Question for this entry: which of the 11 crystals that contain gallium reaches a Debye temperature of 445.2 K (within 10.0 K)? Each candidate gets its own PBEsol calculation in SIESTA. The mean atomic mass is already known for every candidate and is listed below.

| candidate | mean atomic mass (u) |
|---|---|
| Ga2CO (P-6m2) | 42 |
| GaInSb2 (P3m1) | 107 |
| AlGa2InSb4 (Pmm2) | 96 |
| GaTlCu2S4 (I-42m) | 66 |
| GaPt3 (Cu3Au type) | 164 |
| LaGa3 (Cu3Au type) | 87 |
| Li2AlGaGe2 (R3m) | 43 |
| Sc2AlGaO6 (P-6m2) | 28 |
| KGaIn2 (F-43m) | 85 |
| GaInAs2 (P3m1) | 84 |
| GaInTe2 (I4/mcm) | 110 |

Among crystals that contain gallium, a higher mean atomic mass has mostly gone with a lower Debye temperature in earlier results, so I let that guide the choice. First run: GaInAs2, with a Debye temperature of 268.9 K. That is too low, so next is a crystal with a lower mean atomic mass: Li2AlGaGe2, at 43 u. It gives 442.4 K. This is within tolerance, so the search ends here after two runs.